We want the biaxial strain in the (001) plane at which the density of GeSn (zinc blende) comes to 5.560 g/cm³, give or take 0.010 g/cm³, and we are finding it with GFN1-xTB in tblite 0.8.0. We can carry out the calculations at -3, -1.5, 0, +1.5 and +3 %, and at no other settings.

We started at 0 % and got 5.617 g/cm³.

Our current value is too high, and stretching a crystal usually lowers its density. That tells us which side to search, so the next setting was +1.5 %, giving 5.560 g/cm³. This is close enough to the target of 5.560 g/cm³, and we stop after two runs.